Calculations with PBEsol in VASP 6.6.1 are used to find which of 11 films with (001) faces has an ionisation energy of 6.7 eV. Candidates are taken one by one, and a deviation of up to 0.1 eV is accepted.

Known values of the mean nearest-neighbour distance, from earlier calculations, are listed for each candidate below.

| candidate | crystal structure | film | mean nearest-neighbour distance (Å) |
|---|---|---|---|
| MgHf2O5(001) | Cmcm | 15.5 Å | 1.972 |
| Mg2Cd3O5(001) | – | 12 Å, Mg at the surface | 2.197 |
| ZnBi(001) | Pbca | 8.3 Å | 2.618 |
| Al2Ga2GeO8(001) | C2/m | 15.2 Å | 1.825 |
| HfPbO3(001) | Pnma | 5.8 Å | 2.048 |
| Al4GeO8(001) | C2/m | 7.6 Å | 1.786 |
| Si2Sn3O10(001) | – | 8 Å, Si at the surface | 1.813 |
| TiO2(001) | C2/m | 18.8 Å | 1.852 |
| HfTiTeO3(001) | – | 7 Å, Te at the surface | 2.075 |
| Na2SO4(001) | Fddd | 9.3 Å | 1.728 |
| RuSe2(001) | Pa-3 | 9.0 Å | 2.388 |

For films with (001) faces, earlier results show that the ionisation energy is mostly lower where the mean nearest-neighbour distance is larger. This helps in choosing which candidate to try.

The search starts with Si2Sn3O10(001), which gives 7.7 eV. That is too high, so the next candidate has a larger mean nearest-neighbour distance: HfPbO3(001), with 2.048 Å. It gives 5.5 eV. A straight line through the last two results puts the target at a mean nearest-neighbour distance of about 1.920 Å. Of the remaining candidates, MgHf2O5(001) comes nearest, with 1.972 Å, and gives 5.4 eV. The value for MgHf2O5(001) moved the wrong way. The rule of thumb based on the mean nearest-neighbour distance is only a guide, and the search continues. Since the value is too low, Al2Ga2GeO8(001) is chosen next for its smaller mean nearest-neighbour distance, 1.825 Å. It gives 6.8 eV. That matches the target of 6.7 eV, so this is the crystal sought. The search stops here.